## Target defect formation energy among point defects in crystals that contain nitrogen

Goal: a defect formation energy of 4.140 eV ± 0.300 eV among 14 point defects in crystals that contain nitrogen. Candidates are calculated one by one (PET-OMat-S+D3(BJ), UPET).

Known outward shifts of the neighbours of the candidates, from earlier calculations:

| candidate | crystal structure | defect | mean outward shift of neighbours (Å) |
|---|---|---|---|
| YSc3In2N6 | Amm2 | N vacancy (next to 2 In, 3 Sc and 1 Y), cell of 23 atoms | 0.0 |
| Al3Ga2InN6 | Cm | Al vacancy (site 2 of 3), cell of 35 atoms | 0.2 |
| MgZnSi2N4 | Pc | Si vacancy (site 1 of 2), cell of 31 atoms | 0.2 |
| Al2Ga3In3N8 | Cm | Ga vacancy (site 2 of 3), cell of 31 atoms | 0.2 |
| YSc3InN5 | Cm | Sc vacancy (site 2 of 3), cell of 29 atoms | 0.2 |
| Sc5In2N7 | C2/m | In vacancy, cell of 27 atoms | 0.1 |
| Si5GeN8 | Pm | N vacancy (site 2 of 8), cell of 27 atoms | -0.1 |
| Al2GaB3P3N3 | P-62m | P vacancy, cell of 35 atoms | -0.2 |
| Sc3InN4 | Cmmm | N vacancy (next to 1 In and 5 Sc), cell of 31 atoms | 0.0 |
| Sc6GaIn2N9 | P-31m | N vacancy (site 3 of 3), cell of 35 atoms | 0.1 |
| Sn3N4 | Fd-3m | Sn vacancy (6-fold site), cell of 27 atoms | 0.2 |
| Al2Ga4P3N3 | P3m1 | P vacancy (site 3 of 3), cell of 35 atoms | -0.2 |
| Zn3SiGe2N6 | C2/m | Zn vacancy (site 2 of 2), cell of 35 atoms | 0.1 |
| ZrIN | R-3m | N vacancy, cell of 23 atoms | 0.0 |

Earlier results for point defects in crystals that contain nitrogen show that those with a larger outward shift of the neighbours mostly have a higher defect formation energy. This guides the choice.

For the P vacancy in Al2Ga4P3N3, tried first, the defect formation energy comes out at 1.092 eV. Too low, hence the N vacancy in Si5GeN8, with outward shift of the neighbours -0.1 Å, which is larger. It gives 4.105 eV. This is the crystal sought. The search took two runs.